# Finding the share of Al replaced by Ga that gives AlN (wurtzite) the wanted maximum zone-centre vibration frequency

To find the share of Al replaced by Ga that gives AlN (wurtzite) a maximum zone-centre vibration frequency of 739.18 cm⁻¹ (within 3.00 cm⁻¹), I ran the unnamed code with r2SCAN at several settings. The calculations can only be done at 0, 25, 50, 87.5 and 100 %, so those are the values to pick from.

The first run, at 100 %, gave 697.91 cm⁻¹. My first run was at an end of the range. The value came out too low. That leaves settings on one side only, so I moved to 87.5 %. It gives 718.82 cm⁻¹. Right direction, not far enough. I moved on to 50 %, and got 741.08 cm⁻¹. This lies within the tolerance of the target. The search took three runs. Between the runs, an interpolation puts exactly 739.18 cm⁻¹ near 53.2 %.